Finding the biaxial strain in the (0001) plane that gives CoPtO2 (R-3m) the wanted mean nearest-neighbour distance

The question was at which biaxial strain in the (0001) plane the mean nearest-neighbour distance of CoPtO2 (R-3m) comes to 1.914 Å, within 0.001 Å. I answered it by calculations with vdW-DF-cx in VASP. The calculations can only be carried out at -1.2, 0, +1.2 and +2.4 %, so the answer is limited to these settings.

A first run at 0 % gave a value of 1.919 Å. With the result too high, I relied on the fact that stretching a crystal usually moves its atoms apart. That points towards −1.2 %, which gave 1.914 Å. As this is within the tolerance, no further runs were needed. The search took two runs in total.